The objective was a band gap of 1.52 eV, within 0.05 eV, from one of 11 crystals of space group Cm. Candidates were calculated one after another in GPAW 26.7.0 with GLLB-SC. The geometries used were taken from prior relaxations with r2SCAN+D3(BJ).

The table below gives the known mean atomic mass for every candidate.

```
candidate   mean atomic mass (u)
SnSeS                         77
Sb4Te2Se3S                   101
Ga4TeSe3                      80
W3MoTeS7                      83
WMoSe4                        99
W2MoSeS5                      78
In2SeS                        85
BiSb3Se6                     105
BiSb3S6                       77
GaIn5Se4S2                    85
Ga8TeSe6S                     74
```

For crystals of space group Cm, earlier results indicated that the band gap was mostly smaller where the mean atomic mass was higher. The search made use of this.

1. The first candidate was BiSb3Se6, with a band gap of 0.45 eV.
2. The value was below the target. Ga4TeSe3 followed, with a lower mean atomic mass of 80 u, and yielded 1.41 eV.
3. Too low. The next candidate, SnSeS, had a lower mean atomic mass (77 u) and gave 1.53 eV.

The requirement was met, and no further crystals were examined.